# Selection among crystals of space group Cm that contain phosphorus by formation energy

Calculations with PET-OMat-S+D3(BJ) in UPET 0.3.1, performed for one candidate at a time, were used to find which of 12 crystals of space group Cm that contain phosphorus has a formation energy of -0.295 eV/atom, within 0.010 eV/atom. Earlier calculations provide the mean nearest-neighbour distance for every candidate, as given below.

| candidate | mean nearest-neighbour distance (Å) |
|---|---|
| Al2GaInSbAsP2 | 2.457 |
| Al3In3SbP5 | 2.423 |
| AlGa3InAsP4 | 2.385 |
| SbPN2Cl4 | 1.928 |
| AlInSbP | 2.486 |
| Al3Ga2InP6 | 2.368 |
| GaIn4P5 | 2.474 |
| AlGa5As2P4 | 2.372 |
| GaIn4Sb2P3 | 2.541 |
| GaIn4AsP4 | 2.486 |
| AlGa3As2P2 | 2.382 |
| Al2AsP | 2.384 |

Earlier results for crystals of space group Cm that contain phosphorus show that those with a larger mean nearest-neighbour distance mostly have a higher formation energy, and this trend guided the choice of candidates. With AlGa3InAsP4 as the first candidate, the formation energy is -0.363 eV/atom. Next, GaIn4P5 was chosen for its larger mean nearest-neighbour distance of 2.474 Å, since the previous value was too low. It yields -0.221 eV/atom. Following the linear estimate of about 2.428 Å for the mean nearest-neighbour distance, the next candidate was Al3In3SbP5 (2.423 Å), which yields -0.297 eV/atom. This crystal is therefore the one sought, and the search ended after three runs.